The search covers 10 crystals with the rutile structure. The target is a density of 2.352 g/cm³ with a tolerance of 0.300 g/cm³, and each candidate is calculated singly with PW91 in VASP.

The mean atomic mass is already known for every candidate. The table below lists it.

```
candidate  mean atomic mass (u)
OsO2                      74.08
RuO2                      44.36
HfO2                      70.16
OsSe2                    116.06
NaO2                      18.33
SnO2                      50.24
PbO2                      79.73
OsS2                      84.78
MgH2                       8.77
GeO2                      34.88
```

In crystals with the rutile structure, the density has mostly increased with the mean atomic mass in earlier results. The search relies on this tendency when choosing candidates.

HfO2 is calculated first. The result is 9.184 g/cm³.

The target lies below this value. The next crystal should have a lower mean atomic mass, and NaO2, at 18.33 u, is chosen. Its result is 2.234 g/cm³.

This is the crystal that was looked for. No further candidate needs to be examined.